Our question concerns Ca3Cu2Cl2O4 (I4/mmm): what biaxial strain in the (100) plane brings its in-plane stress to 2.317 GPa, give or take 0.300 GPa? To find out, we run PBEsol calculations in VASP. For this task, the runs have been set up at -2, -1, +1 and +2 % and at no other settings.

We begin with a run at -2 %, which gives -3.106 GPa. Our current result is too low, and we know that more stretching needs more tensile stress. This tells us which side of the range to search, and the next run, with -1 %, gives -1.440 GPa. A straight line through the last two runs reaches the target at about +1.3 %. The nearest available setting is +1 %, and it gives 1.262 GPa. Fitting a straight line through the last two runs, we expect the target at about +1.8 %, so the next run is at +2 %, the nearest possible setting. It gives 2.373 GPa. The result is within the accepted tolerance, so we can stop.